**Searching crystals of space group R3m for a given elastic constant C13**

Our goal is to find, among 10 crystals of space group R3m, a crystal with an elastic constant C13 of 38 GPa, to within 2 GPa. The elastic constant C13 is calculated with PET-MAD-S 1.6+D3(BJ) in UPET 0.3.1, one candidate at a time. We start from what earlier calculations tell us about the mean nearest-neighbour distance of each candidate:

```
candidate     mean nearest-neighbour distance (Å)
Zn3Be2SeS4                                 2.1983
MoAsBr                                     2.5550
Si6SnC7                                    1.8898
Bi2TeSeS                                   2.9457
Cd4HgTe3Se2                                2.7217
BaSrCa2N2Cl2                               2.6400
MgHgTeSe                                   2.6836
In5As2P3                                   2.5648
ZnSe                                       2.4387
SiSnC2                                     1.9472
```

Earlier results give a useful rule for crystals of space group R3m: where the mean nearest-neighbour distance is larger, the elastic constant C13 is mostly lower. We let this guide the choice. We begin with Bi2TeSeS. The calculation gives 23 GPa. With the value below the target, In5As2P3 is tried next for its smaller mean nearest-neighbour distance of 2.5648 Å. The result is 38 GPa. This is the crystal we were looking for, so the search ends here.